Finding the share of Si replaced by As at which Ti3NbSi8 (Amm2) reaches a given density of states near the Fermi level

To find the share of Si replaced by As that gives Ti3NbSi8 (Amm2) a density of states near the Fermi level of 0.368 states/eV per atom within 0.005 states/eV per atom, I ran PBEsol calculations in Quantum ESPRESSO. The available settings for runs are 0, 3.12, 6.25 and 12.5 %, and no others.

Starting at 12.5 % gives 0.433 states/eV per atom. With the first run at the limit of the range giving a value that was too high, every remaining setting lies on one side of it. Next in line was 6.25 %, which gave 0.397 states/eV per atom. A straight line through the last two runs reaches the target at about 1.2 %. The nearest available setting is 0 %, which gives 0.334 states/eV per atom. Drawing a straight line through the last two results puts the target near 3.4 %. I ran the nearest setting, 3.12 %, and got 0.365 states/eV per atom. That meets the target: at 3.12 % the value is 0.365 states/eV per atom, after four runs.